To find a transverse speed of sound of 4.597 km/s, within 0.100 km/s, among 14 crystals that contain magnesium, I ran SevenNet-l3i5 calculations in SevenNet for one candidate after another.

Earlier calculations provide the volume per atom for every candidate, as shown in the following table.

| candidate | volume per atom (Å³) |
|---|---|
| Mg3ZnO4 (Pm-3m) | 9.791 |
| Mg2Ge3O8 (P6_3mc) | 10.691 |
| Mg2ZnCdO4 (R3m) | 10.724 |
| MgGa2Se2S2 (C2) | 24.587 |
| Sr3MgO (Pm-3m) | 31.078 |
| CaMgGe (half-Heusler) | 26.196 |
| MgCd2Se2S (I-4m2) | 27.712 |
| MgZnAl4O8 (F-43m) | 9.755 |
| MgSnAs2 (R3m) | 28.549 |
| MgCd3Se2S2 (R3m) | 27.232 |
| Mg2GeSnS6 (R3) | 20.455 |
| MgZnGe4O10 (Amm2) | 11.128 |
| Mg4ZnO5 (R-3m) | 9.751 |
| MgSnAs2 (P3m1) | 28.463 |

The choice of the next candidate is guided by earlier results for crystals that contain magnesium, in which a larger volume per atom mostly coincided with a lower transverse speed of sound.

For the first candidate, MgCd2Se2S, the transverse speed of sound comes out as 1.946 km/s.

Too low, so Mg4ZnO5 was next, as its volume per atom of 9.751 Å³ is smaller. The result was 4.554 km/s.

This is the crystal in question, and the search ends after two runs.